We look for the share of B replaced by Al that gives BN (single layer) an in-plane Young's modulus of 133.33 N/m, within 5.00 N/m. Each run is a PET-OMat-S calculation in UPET. Runs were possible at a fixed set of settings only. These were 0, 25, 50, 75 and 100 %.

A first calculation at 100 % gives 106.21 N/m. With 50 %, the value is 144.17 N/m. This setting comes next because the first run, at one end of the range, gave a value that was too low. Only one side was left to try.

A linear estimate from the last two results points to about 64 %. We run the closest setting, 75 %, and get 130.84 N/m. That is within the tolerance, and the search ends.